## Screening crystals that contain boron by density

I looked for a crystal among 15 crystals that contain boron with a density of 3.4 g/cm³ within 0.1 g/cm³, calculating one candidate at a time with PET-OMat-S+D3(BJ) in UPET 0.3.1. The table gives the known mean atomic mass of each candidate.

| candidate | mean atomic mass (u) |
|---|---|
| Ga2B3PN4 (Imm2) | 25.9 |
| B4SbP3 (P-43m) | 32.2 |
| Al3B2SbAs4 (Cm) | 52.4 |
| In5BN6 (P31m) | 55.7 |
| GaB5P3N3 (Amm2) | 21.6 |
| GaInBP3 (P3m1) | 48.0 |
| MgB2I8 (P-3m1) | 96.5 |
| AlB3As2P2 (Cm) | 33.9 |
| B6As (R-3m) | 20.0 |
| AlB3P4 (Imm2) | 22.9 |
| NaBH4O4 (P2_1/c) | 10.2 |
| In2B3PN4 (Imm2) | 34.9 |
| Ga3BSbAs3 (Cm) | 70.8 |
| AlB2N3 (R3) | 15.1 |
| LaScB2S6 (R-3) | 39.8 |

Among crystals that contain boron, a higher mean atomic mass has mostly gone with a higher density in earlier results. That guided the choice here. For Ga2B3PN4, the first candidate, the result is 4.8 g/cm³. The value is too high, so a lower mean atomic mass is needed. NaBH4O4, at 10.2 u, gives 2.0 g/cm³. The linear estimate from the last two results is a mean atomic mass of about 18.0 u. The closest remaining candidate is B6As, at 20.0 u, giving 3.6 g/cm³. Since the value is too high, the next choice is AlB2N3, whose mean atomic mass is lower at 15.1 u. The result is 3.4 g/cm³. So this crystal is the one that was wanted, and no further candidates need to be checked.